Among 13 crystals that contain tungsten, the one with a formation energy of -0.602 eV/atom, within 0.030 eV/atom, is sought. The formation energy is calculated with PBE+D3(BJ) in VASP for one candidate at a time. Values of volume per atom from earlier calculations are given for each candidate in the following table.

| candidate | volume per atom (Å³) |
|---|---|
| W4As3Te2Cl3 (Pm) | 21.504 |
| V3WTeSe7 (P3m1) | 19.973 |
| VW3Se4S4 (P3m1) | 18.398 |
| ZrNbW2Se8 (P3m1) | 21.243 |
| TaW3S8 (Pmm2) | 17.677 |
| VWSe4 (P-6m2) | 19.565 |
| WPI (P6_3mc) | 19.954 |
| W4Se3S5 (Cm) | 18.262 |
| Ti2W2Se7S (Pm) | 20.122 |
| TaW2MoSe8 (Pmm2) | 20.128 |
| W4As3Te2Br3 (Pm) | 21.832 |
| WSnS4 (Cm) | 20.110 |
| W3SnTe3Se5 (Pm) | 23.257 |

For crystals that contain tungsten, it is known from earlier results that a larger volume per atom is mostly accompanied by a higher formation energy. This trend is used to select the next candidate. As the first candidate, W4Se3S5 is calculated, and its formation energy comes out as -0.796 eV/atom. A larger volume per atom is sought in the next candidate because the last result lies below the target. This leads to VWSe4, with 19.565 Å³, which gives -0.624 eV/atom. The target is thereby met within the tolerance, and this crystal is taken as the one looked for.